At what pressure does GaSb3As4 (P3m1) have a density of 5.304 g/cm³, within 0.020 g/cm³? PBEsol runs in VASP 6.6.1 are used to find out. At 0, 1, 2 and 3 GPa a run is possible, and at no other setting.

Starting at 3 GPa yields 5.727 g/cm³.
So far the result is too high, and pressure raises the density. That points to 2 GPa, which gives 5.619 g/cm³.
The change helped but did not suffice. At 1 GPa, further along, the value is 5.488 g/cm³.
A straight line through the last two runs reaches the target near -0.4 GPa. The nearest available setting is 0 GPa, which gives 5.309 g/cm³.
Close enough to 5.304 g/cm³. The search stops after four runs.